Among 11 crystals of two elements, we seek one whose density is 2.5 g/cm³, to within 0.3 g/cm³. Each candidate is calculated in turn with WC, using ABINIT. The mean atomic mass of each candidate is already known and is listed below.

| candidate | structure | mean atomic mass (u) |
|---|---|---|
| TaAl | Cmmm | 103.97 |
| Ag2S | Pn-3m | 82.60 |
| TaP | WC type | 105.96 |
| SrSe | rock salt | 83.30 |
| YC6 | Pm-3m | 23.00 |
| GeO2 | Fd-3m | 34.88 |
| PbS | rock salt | 119.63 |
| YB2 | P6/mmm | 36.84 |
| SiO2 | P3_221 | 20.03 |
| CdO | rock salt | 64.20 |
| BP | zinc blende | 20.89 |

Earlier results for crystals of two elements show that those with a higher mean atomic mass mostly have a higher density as well. This guides the choice of the next candidate. Starting with Ag2S, we obtain 5.4 g/cm³. This is too high, so a crystal with a lower mean atomic mass is taken next: YB2, with a mean atomic mass of 36.84 u. It gives 5.2 g/cm³. Since the value is too high, the next candidate should have a lower mean atomic mass. We choose SiO2 (20.03 u), which gives 2.5 g/cm³. The result matches the target of 2.5 g/cm³ within the tolerance, so this is the crystal we were looking for.